Which biaxial strain in the (0001) plane gives Mo2TeSe3 (P3m1) an effective hole mass of 1.470 mₑ, within 0.020 mₑ? This is determined with PBE+D3(BJ) in the unnamed plane-wave code. No settings other than -1.5, -0.75, 0, +0.75 and +1.5 % are available for runs.

A first run at 0 % yields 1.164 mₑ. Too low, with no direction known from one run. A second run at −1.5 % yields 1.477 mₑ.

The result is within the tolerance, and the search stops. Interpolation between the runs puts exactly 1.470 mₑ at about −1.466 %.